Density among crystals that contain silicon

The search looked for a density of 3.49 g/cm³, within 0.40 g/cm³, among 12 crystals that contain silicon. Each candidate was calculated in turn in UPET at the PET-OMAD-S level. For all candidates, the mean atomic mass was known beforehand:

| candidate | structure | mean atomic mass (u) |
|---|---|---|
| Si4Ge5Sn2C | Cm | 60.41 |
| Zr5SiN8 | F-43m | 42.59 |
| TiVSiGe | Cmm2 | 49.88 |
| Ti2Si3Ge | Aem2 | 42.10 |
| ZrTa3Si2Ge2 | Fmmm | 104.44 |
| VMoSi3Ge | Amm2 | 50.63 |
| Pt8Si3Ge | P2/m | 143.13 |
| HfWSi | Ima2 | 130.14 |
| Nb3Si | Pm-3n | 76.70 |
| Si5Ge3 | Pm | 44.79 |
| ZrSi2N4 | Imma | 29.06 |
| SiGeN2O | P2_1 | 28.95 |

Among crystals that contain silicon, a higher mean atomic mass had mostly gone with a higher density in earlier results. The choice was guided by this. The search began with Zr5SiN8, which gave 5.65 g/cm³. The value lay above the target, so ZrSi2N4, with a lower mean atomic mass (29.06 u), followed. It gave 4.78 g/cm³. The result was too high, so a crystal with a lower mean atomic mass was taken next: SiGeN2O, whose mean atomic mass is 28.95 u. It gave 3.73 g/cm³. With this result the crystal sought was found, and no further candidates were calculated.